Among 10 crystals with the zinc-blende structure, we look for a band gap of 2.40 eV within 0.10 eV. Candidates are run one after another, with r2SCAN0 in VASP 6.6.1. Before the calculations, the structures were relaxed with PBEsol. Known values of the mean atomic mass for the candidates:

| candidate | mean atomic mass (u) |
|---|---|
| HgS | 116 |
| CdO | 64 |
| HfC | 95 |
| SnC | 65 |
| KBr | 60 |
| ZnS | 49 |
| InP | 73 |
| CdS | 72 |
| TiC | 30 |
| ZnO | 41 |

Earlier results show a trend for crystals with the zinc-blende structure. A higher mean atomic mass usually comes with a smaller band gap. We choose candidates with this in mind. The search begins with HgS. The result is 1.22 eV. Since the result is too low, the next candidate has a lower mean atomic mass: HfC, at 95 u, giving 1.84 eV. The linear estimate is a mean atomic mass of about 76 u. The closest remaining candidate is InP, at 73 u, which gives 2.38 eV. That is the crystal we were after. The search ends.